# Selecting one of the films that contain magnesium by its electron affinity

The task: find, among 10 films that contain magnesium, one with an electron affinity of 4.0 eV, to within 0.1 eV. Each candidate is calculated separately with LDA in SIESTA. The atomic positions and cells were first relaxed with PBE.

Earlier calculations give the band gap of each candidate:

```
candidate        crystal structure                     film  band gap (eV)
MgSiN2(010)                 Pna2_1                   13.0 Å          3.019
MgO(110)                         –  14 Å, Mg at the surface          2.114
SrMgF4(010)                 Cmc2_1                   22.1 Å          6.073
MgCd3HgTe5(100)               Imm2                    7.0 Å          1.391
Mg3ZnO4(100)                I4/mmm                    6.4 Å          2.472
Mg3Se2S(11-20)                P3m1                    4.2 Å          3.229
MgSnAs2(110)                 I-42d                    6.5 Å          0.490
MgZn4S5(11-20)                 R3m                    5.8 Å          2.891
MgHf2IN3(110)               P4/mmm                    4.5 Å          0.902
Mg7Zn2O9(110)                    –  14 Å, Zn at the surface          1.192
```

Earlier results for films that contain magnesium show that a larger band gap mostly goes with a smaller electron affinity. This guides the choice. First candidate: MgZn4S5(11-20). Result: 3.3 eV. Since the result is too low, we choose a crystal with a smaller band gap. This is MgCd3HgTe5(100), at 1.391 eV. Its result is 4.0 eV. So this is the crystal we were looking for.